## Finding a wanted minimum direct gap among crystals that contain calcium

In this section I look among 12 crystals that contain calcium for one whose minimum direct gap is 3.5 eV, to within 0.2 eV. Each candidate was calculated in turn with SCAN, using VASP. The geometries come from an earlier relaxation with PBEsol. The table below gives the mean atomic mass of every candidate, which was known before the search began.

```
candidate	structure	mean atomic mass (u)
RbCaSb	P4/nmm	82.4
Ca2LaNbO6	Pmm2	40.8
BaCaHf2O6	Amm2	63.0
Ca5S4O	I4/mmm	34.5
BaCaTi2O6	P4mm	36.9
CaMgC2O6	R-3	18.4
Ca2NbBiO6	Pmm2	47.8
CaCO3	R-3c	20.0
Ca2TiSnO6	P4mm	34.3
CaLi2SiO4	I-42m	18.3
Ca2Ta2O7	Fd-3m	50.4
BaCa2Sn3O9	P4/mmm	47.8
```

Earlier results for crystals that contain calcium show that those with a higher mean atomic mass mostly have a smaller minimum direct gap. I use this to guide the choice of the next candidate.

For Ca5S4O, the first candidate, I obtain 2.6 eV. Too low. The next choice is therefore CaCO3, with a lower mean atomic mass of 20.0 u. Its result is 5.8 eV. A straight line through the last two results puts the target at a mean atomic mass of about 30.4 u. Of the remaining candidates, Ca2TiSnO6 comes nearest, at 34.3 u, and it gives 3.0 eV. In all, I made three runs in this search. On the evidence of those runs and of the rule by which candidates were chosen, the crystal I was seeking should have a mean atomic mass between 20.0 u and 34.3 u, but no candidate left untried lies in that interval. The closest value among my results was 3.0 eV, obtained for Ca2TiSnO6.